### NiCu (P4/mmm): the biaxial strain in the (100) plane required for a prescribed density

To determine at which biaxial strain in the (100) plane the density of NiCu (P4/mmm) comes to 8.44 g/cm³ (within 0.03 g/cm³), we performed a series of EAM calculations with LAMMPS 22 Jul 2025. Runs can be carried out only at 0, +1.5, +3 and +4.5 %, with no intermediate settings.

Starting at 0 %, we obtain 8.79 g/cm³. So far the value is too high. It is known that stretching a crystal usually lowers its density, and the search therefore continues with +1.5 %, for which we obtain 8.61 g/cm³. A straight line through the last two runs reaches the target at about +2.9 %. The nearest available setting is +3 %, which gives 8.43 g/cm³. Since this is within the tolerance, the search is complete after three runs.